The aim here is to find the biaxial strain in the (0001) plane at which Zn12WMo (R-3m) has a volume per atom of 16.1 Å³, give or take 0.1 Å³, using calculations with PW91 in SIESTA. The choice is limited, as the calculations can be carried out only at -4.5, -3, -1.5 and 0 %.

The opening run is made at -3 % and returns 15.4 Å³. So far the value is too low. Since stretching a crystal usually gives it more volume, the next setting to try is -1.5 %, which gives 15.7 Å³. The linear estimate from the two latest runs is about +0.5 %. Running at 0 %, the nearest possible setting, gives 16.1 Å³. This falls within the tolerance of the target, and the search ends after three runs.